## Search among crystals of 5 elements for a given formation energy

Target: a formation energy of -1.2104 eV/atom within 0.0900 eV/atom, among 9 crystals of 5 elements. Each candidate is calculated in turn with r2SCAN in the unnamed plane-wave code. Below are the mean nearest-neighbour distances of all candidates, as calculated earlier.

| candidate | mean nearest-neighbour distance (Å) |
|---|---|
| Zn3CdTe2SeS (Cm) | 2.4865 |
| MgZnAl2Ga2O8 (Imm2) | 1.9329 |
| Ni3PdIr4Si5Ge3 (Pm) | 2.3776 |
| CdCu2SnSeS3 (Cm) | 2.3678 |
| LaNbSiGeO8 (I-4m2) | 1.7835 |
| Mg2Cd2SiSnO8 (Imm2) | 1.9005 |
| Li2MgSiSe3S (Cm) | 2.3080 |
| Al2GaBSbAs5 (R3m) | 2.3729 |
| BaSrZrNbO6 (Pmmm) | 2.2099 |

The search is guided by earlier results for crystals of 5 elements: where the mean nearest-neighbour distance is larger, the formation energy is mostly higher as well.

Candidate 1 is BaSrZrNbO6, with a formation energy of -3.3128 eV/atom.

Since the result falls short, the next pick has a larger mean nearest-neighbour distance: Zn3CdTe2SeS at 2.4865 Å, yielding -0.6733 eV/atom.

The last two results, joined linearly, point to a mean nearest-neighbour distance of about 2.4302 Å. Of those left, Ni3PdIr4Si5Ge3 is closest (2.3776 Å). Result -0.5091 eV/atom.

The result for Ni3PdIr4Si5Ge3 runs against the rule of thumb, showing that more than mean nearest-neighbour distance matters. The search continues. Because the last result is too high, Li2MgSiSe3S was taken next, as its mean nearest-neighbour distance of 2.3080 Å is smaller, and the calculation gives -1.1797 eV/atom.

Match found after four runs: this crystal meets -1.2104 eV/atom within tolerance.